Which of 11 films that contain gallium has an ionisation energy of 5.381 eV, within 0.090 eV? I calculate the ionisation energy candidate by candidate with PBEsol in Quantum ESPRESSO 7.5. Known values of the band gap, from earlier calculations, for each candidate:

```
candidate            crystal structure                    film  band gap (eV)
AlGaO3(10-11)                      R-3                   8.1 Å           2.78
Al5Ga2In3N10(11-20)                  –  8 Å, Ga at the surface           1.29
GaIn2As3(010)                       Cc                  12.6 Å           0.66
GaIn2SbAs2(010)                   Imm2                  12.9 Å           0.52
Ga2InSb2P(010)                    Imm2                   4.3 Å           0.21
LaGaO3(001)                       Pnma                  11.0 Å           2.55
Ga2InP3(11-20)                    P3m1                   5.9 Å           0.44
AlGa3In2N6(10-10)                 P31m                   9.9 Å           1.22
GaInO3(100)                       C2/m                   6.4 Å           1.99
ScGaN2(11-20)                     R-3m                   4.7 Å           0.17
AlGaSbP(11-20)                    P3m1                  12.3 Å           0.68
```

Earlier results for films that contain gallium show that those with a larger band gap mostly have a higher ionisation energy. I use this to guide the choice of the next candidate. Run 1: GaInO3(100), with an ionisation energy of 6.809 eV. With the result above the target, I go to a smaller band gap and calculate AlGaSbP(11-20) (0.68 eV). It gives 4.745 eV. The linear estimate points to a band gap of about 1.08 eV. I take AlGa3In2N6(10-10), whose band gap of 1.22 eV is nearest among the remaining ones, and get 5.461 eV. This is the crystal sought. The search is complete.